We search for the share of Co replaced by Ir that brings the density of AlCo (CsCl type) to 7.2 g/cm³ within 0.5 g/cm³, using PBEsol in GPAW. The setup permits calculations at 0, 33.3, 66.7 and 100 % and at no other settings.

At 66.7 %, the first run yields 11.3 g/cm³. That is too high, and one run does not show which way to go, so the second run uses 33.3 %. It gives 8.9 g/cm³. The straight line through the two latest runs hits the target at about 10 %. We take 0 %, the nearest setting, and obtain 6.3 g/cm³. No setting meets the tolerance. The target of 7.2 g/cm³ lies between the results for the neighbouring settings 0 % and 33.3 %, but neither result comes close enough. The nearer one is 0 %, with 6.3 g/cm³, and a straight line between the two results reaches the target at about 12 %.